Among 11 films that contain arsenic, we look for an ionisation energy of 4.98 eV within 0.01 eV. Candidates are run one after another with PBE+D3(BJ) in CP2K. The structures had been relaxed beforehand with PBE.

From earlier calculations, the band gap of every candidate is already known:

<table>
<tr><th>candidate</th><th>crystal structure</th><th>film</th><th>band gap (eV)</th></tr>
<tr><td>Ga3AlAs4(010)</td><td>Cm</td><td>10.2 Å</td><td>1.267</td></tr>
<tr><td>Al3B3AsN5(11-20)</td><td>–</td><td>9 Å, As at the surface</td><td>1.462</td></tr>
<tr><td>Ga5Sb3As2(110)</td><td>–</td><td>11 Å, As at the surface</td><td>0.355</td></tr>
<tr><td>Al4GaAs5(11-20)</td><td>R3m</td><td>8.1 Å</td><td>1.163</td></tr>
<tr><td>Al2GaAsN2(100)</td><td>P2_1</td><td>10.3 Å</td><td>1.500</td></tr>
<tr><td>Al3SbAsP(010)</td><td>Imm2</td><td>8.2 Å</td><td>0.744</td></tr>
<tr><td>Al3In2Sb4As(11-20)</td><td>R3m</td><td>4.4 Å</td><td>1.390</td></tr>
<tr><td>GaAlAs2(11-20)</td><td>R3m</td><td>4.1 Å</td><td>1.740</td></tr>
<tr><td>AlIn2As3(11-20)</td><td>P3m1</td><td>4.3 Å</td><td>1.728</td></tr>
<tr><td>Ga2AsN(11-20)</td><td>P3m1</td><td>7.3 Å</td><td>0.555</td></tr>
<tr><td>In4CdAs4S(11-20)</td><td>R3m</td><td>6.5 Å</td><td>0.737</td></tr>
</table>

Among films that contain arsenic, a larger band gap has mostly gone with a higher ionisation energy in earlier results, and the search uses this as a guide.

We start with Al2GaAsN2(100), which gives 5.33 eV. Too high. Moving to a smaller band gap, we try In4CdAs4S(11-20) (0.737 eV) and get 5.04 eV. The linear estimate from the last two results is a band gap of about 0.579 eV. Ga2AsN(11-20), with 0.555 eV, is nearest among those left and gives 4.98 eV. Here the search ends, since this is the crystal that was looked for.